Solution sheet: band gap of crystals of two elements

We look for a crystal with a band gap of 1.39 eV, allowing 0.20 eV. There are 10 candidates, all crystals of two elements. The calculations use B3LYP in the unnamed code, one candidate at a time.

The mean atomic mass of each candidate is already known:

```
candidate,mean atomic mass (u)
GaN (zinc blende),41.9
LiI (rock salt),66.9
GaSb (zinc blende),95.7
TaO (P6/mmm),98.5
Li2Se (antifluorite),31.0
Na2O (antifluorite),20.7
LaN (rock salt),76.5
NiF2 (rutile),32.2
K2Te (antifluorite),68.6
ZnF2 (rutile),34.5
```

For crystals of two elements, those with a higher mean atomic mass mostly have a smaller band gap. This guides the choice.

We begin with LiI and get 5.79 eV. The value is too high. A higher mean atomic mass should help, so we try TaO (98.5 u). It gives 0.00 eV. A straight line through the last two results puts the target at a mean atomic mass of about 90.9 u. Of those left, GaSb comes nearest, with 95.7 u. It gives 0.51 eV. Below the target. The next candidate, LaN, has a lower mean atomic mass of 76.5 u. It gives 1.28 eV. So this is the crystal we wanted. It meets 1.39 eV.